Task: find the pressure at which the minimum optical phonon frequency of SrCaSi (Pnma) reaches 86.03 cm⁻¹, within 0.80 cm⁻¹. Calculations with PBE in the unnamed plane-wave code answer this. Runs are possible only at 0, 2, 4 and 8 GPa.

The first run, at 0 GPa, gives 70.28 cm⁻¹. Already at an end of the range, the first run gave a value that is too low. That leaves settings on one side only. Next is 2 GPa, which gives 76.25 cm⁻¹. From the last two runs, a linear estimate gives roughly 5.3 GPa. 4 GPa is the nearest setting on offer, and it yields 81.20 cm⁻¹. The last step went the right way but not far enough. Next comes 8 GPa, further on. It gives 86.50 cm⁻¹. Here the search ends, since the result is within the tolerance.